Search over strain along [111] under uniaxial stress for a prescribed mean nearest-neighbour distance of MgSe (rock salt)

Target: mean nearest-neighbour distance of MgSe (rock salt) equal to 2.7080 Å, tolerance 0.0006 Å. Variable: strain along [111] under uniaxial stress. Method: LDA. Program: SIESTA. Runs are available only at the following settings: -3, -2, -1 and 0 %.

The first run is made at 0 % and gives 2.7171 Å. Because stretching a crystal usually moves its atoms apart, and the value obtained so far is too high, the search moves to -2 %. This run gives 2.7081 Å. The search is terminated: the tolerance is satisfied after two runs.